The question addressed is at which strain along [0001] under uniaxial stress the minimum direct gap of ZnTe (P6_422) reaches 0.423 eV, within 0.008 eV. This is answered by PBEsol calculations in Elk. The crystal structures had been relaxed with HSE06 before these calculations were made. For this question, results can be obtained at 0, +0.75, +1.5 and +2.25 % only.

A first run was made at 0 %, giving 0.315 eV.

The first run used an extreme setting and gave too low a value. The search can therefore proceed in one direction only, and +0.75 % is selected next. The result is 0.369 eV.

A straight line through the last two runs reaches the target at about +1.50 %. The nearest available setting, +1.5 %, was run next and gave 0.422 eV.

The tolerance is met, so the search is ended here.